The question was at which biaxial strain in the (001) plane the birefringence of Ca3PbF8 (Pm-3m) reaches -0.005, within 0.001. We answered it with r2SCAN calculations in the unnamed plane-wave code. The possible settings were -0.8, 0, +0.8 and +1.6 %, and runs were restricted to these.

Starting at 0 %, we obtained 0.000. Too high. With only one point the direction was unclear, so we ran a second calculation at +0.8 %, which gave -0.005. It lay within the tolerance, and the search stopped there.